The goal is a mean nearest-neighbour distance of 2.503 Å, within 0.001 Å, for MgHgS2 (P3m1). The setting to adjust is the strain along [0001] under uniaxial stress, and each run uses SevenNet-l3i5 in SevenNet 0.13.0. For this exercise, the available settings are limited to -2, -1, 0, +1 and +2 %.

A first calculation at 0 % yields 2.508 Å. So far the result is too high, and it is known that stretching a crystal usually moves its atoms apart. The search therefore continues with -2 % and obtains 2.498 Å. The last two runs, joined by a straight line, point to about -1.0 %. At -1 %, the nearest setting available, the result is 2.503 Å. This result lies within the tolerance, and the search ends here.